# Adjusting the thickness of a film with (100) faces to bring Al2O3 (C2/m) to a target ionisation energy

Aim: find the thickness of a film with (100) faces at which Al2O3 (C2/m) has an ionisation energy of 8.15 eV (tolerance 0.01 eV). Method: HSE06@PBE, run in GPAW 26.7.0. All crystal structures had first been relaxed with PBEsol. We are restricted to 5.7, 11.5, 17.2 and 22.9 Å. Any other setting cannot be run.

The first calculation, at 11.5 Å, comes out at 8.29 eV. The value is too high, but a single run gives no direction. Tried 17.2 Å next and got 8.19 eV. Still short of the target after the last step, so further in the same direction, to 22.9 Å. Result: 8.15 eV. This is close enough to 8.15 eV, so the search ends here, after three runs.